The band gap of 12 crystals that contain selenium is calculated one candidate after another with PBE in Quantum ESPRESSO, until one is within 0.060 eV of 1.383 eV. Before the calculations, the structures were relaxed using r2SCAN.

Known values of mean atomic mass for each candidate are given in the table.

```
candidate,structure,mean atomic mass (u)
LaCuSe2,R-3m,90.10
Cd2SeS,P6_3mc,83.96
VPb2Se2ClO8,P2_1,56.19
Ba3ZrTi2Se9,P4mm,87.31
SnPb5Se6,C2/m,135.71
Pb4TeSeS2,C2/m,137.44
HfTi2Pb3Se9,Cmmm,107.10
SnPb5Se3S3,Cm,123.98
AgTeSe2,I4/mmm,98.35
Ba3WSe6,Fm-3m,106.97
Na3SbSe4,I-43m,63.33
ZrSeO,P4/nmm,62.06
```

For crystals that contain selenium, earlier results indicate that the band gap is mostly smaller when the mean atomic mass is higher. This rule guided the next choice.

For the first candidate, HfTi2Pb3Se9, the result is 0.000 eV.

The value is under the target. Next is VPb2Se2ClO8, whose mean atomic mass is lower, at 56.19 u. The result is 1.376 eV.

This is the crystal being searched for, and the search ends after two runs.